The question is which biaxial strain in the (001) plane gives SiO2 (C222_1) an electronic permittivity of 2.14, within 0.01. It is answered by calculations with PBE, carried out in VASP. Calculations are available only at the following settings: -2.4, -1.2, 0, +1.2 and +2.4 %.

A first calculation at 0 % gives 2.19. That exceeds the target, but one point alone does not indicate which way to go. A second run at +2.4 % gives 2.14. This is within the tolerance, and the search ends after two runs.